For HfAlPd2 (Heusler), the pressure is sought at which the Young's modulus equals 100 GPa, with a tolerance of 3 GPa. The values are obtained from calculations with PET-OMAD-S in UPET 0.3.1. Results can be obtained at 0, 4, 8 and 16 GPa, and at no other settings.

The starting point is 0 GPa, which gives 69 GPa. A result below the target at the outermost setting leaves only one direction open for the search. The calculation proceeds to 8 GPa, which gives 90 GPa. Since the previous change was in the right direction but too small, the setting is advanced to 16 GPa, where the result is 107 GPa. No available setting reproduces the target of 100 GPa within the tolerance. It lies between the results for the neighbouring settings 8 GPa and 16 GPa, of which 16 GPa comes closer, giving 107 GPa. A straight line through the two results reaches the target at approximately 12.7 GPa.

For reference, the runs are tabulated below in the order of their execution.

| pressure (GPa) | Young's modulus (GPa) |
|---|---|
| 0 | 69 |
| 8 | 90 |
| 16 | 107 |